The search is among 8 crystals of space group R3. The target is a mean nearest-neighbour distance of 2.339 Å, within 0.020 Å. Calculations are made singly, with PET-OMat-S in UPET.

The mean atomic mass of each candidate is available beforehand. It is shown here.

| candidate | mean atomic mass (u) |
|---|---|
| Si3Ge | 39 |
| MgCdGePbO6 | 51 |
| Si11C | 27 |
| AlFe2SbO6 | 36 |
| TaNbAg2O6 | 59 |
| Fe4Si3Pb | 64 |
| In8Sb7As | 115 |
| Ge7Sn5 | 92 |

It has been found for crystals of space group R3 that, where the mean atomic mass is higher, the mean nearest-neighbour distance is mostly larger as well. This guides the search. The first candidate is AlFe2SbO6. Its mean nearest-neighbour distance comes out as 1.981 Å. The value is too low. The next candidate, Fe4Si3Pb, has a higher mean atomic mass (64 u). For it, 2.350 Å is obtained. This crystal meets the requirement. The search is finished after two runs.